At which thickness of a film with (010) faces does the ionisation energy of GaAlAs2 (Cm) reach 5.731 eV, within 0.020 eV? We answer this with HSE06@PBE calculations in GPAW. Relaxation of the structures was done earlier with LDA, not with the method used here. Only the settings 4, 6, 7.9 and 9.9 Å can be used.

At 4 Å, the first run gives 6.058 eV.

The first run used a setting at one end of the range. Its result was too high. Only settings on one side remain, so the next run uses 7.9 Å. It gives 5.723 eV.

This is within the tolerance, so the search ends.